The aim is to find the pressure for which CrSb (NiAs type) has a maximum zone-centre phonon frequency without LO shift of 310.9 cm⁻¹, to within 2.0 cm⁻¹. Calculations with PBEsol, carried out in the unnamed plane-wave code, serve this purpose. Results can be obtained at 0, 5, 10 and 15 GPa, and at no other settings.

The starting point is 10 GPa, which gives 305.1 cm⁻¹. This value is too low, and a single run does not indicate in which direction to proceed. A second run is therefore made at 15 GPa, giving 310.3 cm⁻¹. The value falls within the accepted tolerance, which brings the search to an end after two runs.